I now ask what biaxial strain in the (001) plane brings the mean nearest-neighbour distance of Al4As3P (Cm) to 2.407 Å, allowing a tolerance of 0.001 Å. To find out, I carried out a series of MACE-MPA-0+D3(BJ) calculations in MACE 0.3.16. The available data are limited to the settings -2.25, -1.5, -0.75 and 0 %.

The first run, at 0 %, gives 2.414 Å.

The value so far is too high. Since stretching a crystal usually moves its atoms apart, I move to -1.5 %, which gives 2.403 Å.

A straight line through the last two runs reaches the target at about -0.95 %. The nearest available setting is -0.75 %, and there I obtain 2.409 Å.

Between -1.5 % and -0.75 %, which are adjacent among the available settings, the result passes through 2.407 Å, but neither setting gives a value within the tolerance. I therefore report -0.75 % as the closest, with 2.409 Å. Linear interpolation places the target at about -1.00 %.